## Screening of crystals that contain antimony for a target elastic constant C11

Target: an elastic constant C11 of 230 GPa, within 6 GPa, among 13 crystals that contain antimony. Each candidate is calculated separately with MACE-MPA-0 in MACE.

The formation energy of each candidate, known from earlier calculations, is listed below.

```
candidate    structure  formation energy (eV/atom)
Ga2SbP           P-4m2                       -0.25
LaRhSb           P-62m                       -0.97
AlGa3SbAs3        P3m1                       -0.29
GaIn4Sb5           R3m                       -0.12
Cd2AgAuSb2         R3m                       -0.06
Ga6Sb5As          P3m1                       -0.18
Fe2Co4SiSb        R-3m                       -0.15
AlGa5SbAs5        P3m1                       -0.32
YSb          rock salt                       -1.17
AlGa5Sb3As3       P3m1                       -0.24
LaCd2SbO6          R-3                       -1.97
Al4Sb2AsP          I-4                       -0.33
Al2Ga4SbAs5       P3m1                       -0.35
```

Trend for crystals that contain antimony from earlier results: higher formation energy, mostly lower elastic constant C11. The search follows this trend.

The first candidate is Al2Ga4SbAs5. Its elastic constant C11 comes out as 107 GPa. The value is below the target. The next candidate, YSb, has a lower formation energy (-1.17 eV/atom) and gives 139 GPa. Since the result falls short of the target, the search turns to LaCd2SbO6, whose formation energy is lower, at -1.97 eV/atom. Its result is 229 GPa. This crystal satisfies the tolerance for the target value 230 GPa, which ends the search after three runs.